For B2AsN (P-4m2), the in-plane stress depends on biaxial strain in the (001) plane. Which value gives -9.26 GPa, within 0.90 GPa? PBEsol calculations in Quantum ESPRESSO decide. Each run must use one of the listed settings. These are -2, -1, +1 and +2 %.

Run one is at -1 %. It yields -4.58 GPa. Our value is too high. Because more stretching needs more tensile stress, the search moves toward -2 %. That run gives -9.53 GPa. Close enough. The target of -9.26 GPa is reached, and the search ends after two runs.